Screening crystals that contain germanium for a given density

To find which of 9 crystals that contain germanium has a density within 0.400 g/cm³ of 12.719 g/cm³, I calculated the candidates in turn with LDA, using GPAW 26.7.0.

These are the candidates, each with its known mean atomic mass:

\begin{tabular}{lrr}
\hline
candidate & structure & mean atomic mass (u) \\
\hline
Si3Ge & P3m1 & 39.22 \\
Si6GeSn & R3m & 44.98 \\
Si2Ge2SnC & Imm2 & 55.36 \\
SiGe3Se4S4 & P1 & 57.51 \\
Si7Ge & P3m1 & 33.65 \\
WGe2 & P6\_222 & 109.70 \\
YRh2Ge2 & I4/mmm & 88.00 \\
SiGe3Sn2 & P3m1 & 80.57 \\
PtGe & wurtzite & 133.86 \\
\hline
\end{tabular}

From what we already know about crystals that contain germanium, a higher density usually comes with a higher mean atomic mass. That guided the next pick.

The first crystal I calculated was SiGe3Sn2, which gave 5.266 g/cm³. As the last result was too low, the search moved to a higher mean atomic mass and took WGe2 (109.70 u), giving 12.451 g/cm³. That makes this the crystal I was after, matching 12.719 g/cm³ closely enough.